# The biaxial strain in the (001) plane needed for a given density of Mg2SiSnN4 (C2)

The question here is at which biaxial strain in the (001) plane the density of Mg2SiSnN4 (C2) reaches 4.061 g/cm³, within 0.008 g/cm³. Calculations with SevenNet-l3i5 in SevenNet 0.13.0 answer it. Since the calculations can only be done at 0, +1.2, +2.4 and +3.6 %, the question really comes down to which of these settings gets closest.

At 0 %, the starting point, the result is 4.171 g/cm³.

The current result is too high, and stretching a crystal usually lowers its density. Putting those two together, the next setting to try was +1.2 %. It gave 4.115 g/cm³.

A linear estimate from the last two runs suggests +2.4 %. I ran the nearest available setting, +2.4 %, and got 4.061 g/cm³.

That is within the tolerance, so the search stops here.